Worked exercise: finding the strain along [001] under uniaxial stress that gives CuCrO2 (C2/m) a chosen mean nearest-neighbour distance

The mean nearest-neighbour distance of CuCrO2 (C2/m) depends on the strain along [001] under uniaxial stress. We look for the strain along [001] under uniaxial stress at which it equals 1.8744 Å, within 0.0009 Å. All runs use PBEsol in VASP. Runs are possible only at the settings 0, +0.8, +1.6 and +2.4 %.

The first run is at +2.4 %. It gives 1.8873 Å. The value so far is too high. We know that stretching a crystal usually moves its atoms apart. This tells us which side to search. The next setting is +1.6 %, and it gives 1.8817 Å. A straight line through the last two runs reaches the target at about +0.56 %. The nearest available setting is +0.8 %. It gives 1.8767 Å. We are closer, but still short of the target. We push on to 0 % and get 1.8723 Å. We cannot hit 1.8744 Å with any available setting. The two neighbours 0 % and +0.8 % bracket it, but both fall outside the tolerance. The closer one is 0 %, which gives 1.8723 Å. By linear interpolation, the target corresponds to about +0.38 %.